Tuning the mean nearest-neighbour distance of Zr3O (P6_322) through the strain along [11-20] under uniaxial stress

At which strain along [11-20] under uniaxial stress does Zr3O (P6_322) attain a mean nearest-neighbour distance of 2.261 Å within 0.001 Å? I address this question with PBE in CP2K. The settings available to me were -1.5, -1, -0.5 and 0 %, and I have no results in between.

The initial run at 0 % gives a value of 2.276 Å. At this point my result was too high. It is known that stretching a crystal usually moves its atoms apart, so the next setting I chose was −1 %, and it yielded 2.266 Å. A linear estimate from the last two points gives about −1.50 %. I therefore run at −1.5 %, the nearest available setting, and get 2.262 Å. The result agrees with 2.261 Å within the tolerance, which concluded the search. In total I made three runs.